### Finding the share of Si replaced by Ge at which ZrPtSi2 (Pmma) reaches a target volume per atom

For ZrPtSi2 (Pmma), which share of Si replaced by Ge brings the volume per atom to 17.7 Å³? We accept a result within 0.1 Å³. Calculations are done with MACE-MPA-0, using MACE. Runs are possible only at 0, 25, 50, 75 and 100 %.

Starting at 0 % gives 16.5 Å³. As the first run was made at an end of the range and fell short, there is just one direction left to explore. Trying 25 % gives 16.9 Å³. A straight line through the last two runs reaches the target at about 75 %. The nearest available setting is 75 %. It gives 17.4 Å³. Not far enough yet. The next run goes on to 100 %. It gives 17.7 Å³. That is close enough to 17.7 Å³. We stop here.